For Al7NiPt2Ru4 (P4mm), the question was at which pressure its lattice parameter a would equal 3.021 Å, within 0.002 Å. It was answered with PET-MAD-S 1.6 calculations run in UPET. The settings open to the runs were limited to 0, 2, 4 and 6 GPa.

At 6 GPa, the first result was 2.991 Å. The value so far was too low. Since pressure usually shortens the lattice parameters, the next run used 2 GPa, which gave 3.011 Å. A linear estimate from the last two runs put the target at about 0.0 GPa, so the next run was at 0 GPa, the closest setting available. It gave 3.022 Å. That value was close enough to 3.021 Å, and the search stopped there, having taken three runs.